Among 13 gallium-doped crystals, the aim is to find one with a change in volume per atom of 0.69 %, within 0.10 %, calculating one candidate at a time with PBEsol in VASP 6.6.1.

Earlier calculations give the distance to the site's neighbours of each candidate, as listed below.

```
candidate   crystal structure                                                                 defect  mean distance to neighbours (Å)
GeSn3O8                    P2                                             Ga-doped, cell of 24 atoms                            2.012
AlIr                CsCl type                                             Ga-doped, cell of 32 atoms                            2.598
HfGe5N8                   I-4                                             Ga-doped, cell of 28 atoms                            1.957
Al4SbAs3                   Cm  Ga-doped, +1.2% biaxial strain in the (10-10) plane, cell of 32 atoms                            2.546
Hf4Al3                 P6/mmm                                             Ga-doped, cell of 28 atoms                            2.905
CdSnAs2                  R-3m                                             Ga-doped, cell of 28 atoms                            2.666
B2PN                      R3m                                             Ga-doped, cell of 52 atoms                            1.857
Zn2Al3InO8                 Cm                                             Ga-doped, cell of 28 atoms                            1.913
Sr2HfTiO6                I4/m                                             Ga-doped, cell of 40 atoms                            1.982
AlCuTe2                 I-42d                                             Ga-doped, cell of 32 atoms                            2.644
PbF2                     Pnma                                             Ga-doped, cell of 24 atoms                            2.373
SiGe3                  P6_3mc                                             Ga-doped, cell of 32 atoms                            2.416
CdZnS2                   P3m1                                             Ga-doped, cell of 36 atoms                            2.370
```

For gallium-doped crystals, earlier results indicate that a larger distance to the site's neighbours usually comes with a smaller change in volume per atom. The search uses this as a guide.

A first calculation for Ga-doped GeSn3O8 yields -1.74 %. Too low a result points to a smaller distance to the site's neighbours, and Ga-doped B2PN, at 1.857 Å, is calculated next, yielding 2.74 %. From a straight line through the last two points, a distance to the site's neighbours of about 1.928 Å should meet the target. The nearest candidate left is Ga-doped Zn2Al3InO8, at 1.913 Å, giving 1.18 %. Too high a result points to a larger distance to the site's neighbours, and Ga-doped Sr2HfTiO6, at 1.982 Å, is calculated next, yielding 0.34 %. A straight line through the last two results puts the target at a distance to the site's neighbours of about 1.953 Å. Of the candidates left, Ga-doped HfGe5N8 comes nearest at 1.957 Å, and it gives 0.72 %. With this result inside the tolerance, the search among crystals ends after five runs.